Using HSE06@PBE in GPAW, we search for the biaxial strain in the (110) plane at which LiCdPO4 (I-4) has a band gap of 4.851 eV, to within 0.005 eV. All structures used here were relaxed beforehand with PBE. Calculations are available only at -1.6, -0.8, 0, +0.8 and +1.6 %.

At 0 %, the first calculation yields 4.815 eV. With the value too low and only one point available, the direction is unclear. A second run at −1.6 % gives 4.849 eV. With this, the search for 4.851 eV is complete after two runs.